### Locating a desired formation energy among crystals that contain copper

Here the aim was a formation energy of -1.585 eV/atom, within 0.050 eV/atom, among 8 crystals that contain copper. Each candidate was calculated in turn at the r2SCAN level in the unnamed code.

Earlier calculations provide the mean nearest-neighbour distance for every candidate, as given below.

```
candidate            mean nearest-neighbour distance (Å)
Ba2Tl2CuO6 (I4/mmm)                                 2.12
ZnNiCu2 (P4/mmm)                                    2.51
Al2Cu3Ag (P3m1)                                     2.59
NbCu3Se4 (P-43m)                                    2.45
Na6CuAuO4 (Cmmm)                                    2.09
CoCuSbP (P3m1)                                      2.36
TiAlCuRh (F-43m)                                    2.62
NiCuRu2 (P3m1)                                      2.52
```

Guided by earlier results for crystals that contain copper, candidates were chosen on the basis that a larger mean nearest-neighbour distance mostly goes with a higher formation energy among them.

Starting with NbCu3Se4, we obtain a formation energy of -0.610 eV/atom. With the value above the target, we turned to Ba2Tl2CuO6, whose mean nearest-neighbour distance is smaller at 2.12 Å, giving -1.592 eV/atom. The search among crystals stopped here, with the sought crystal identified after two runs.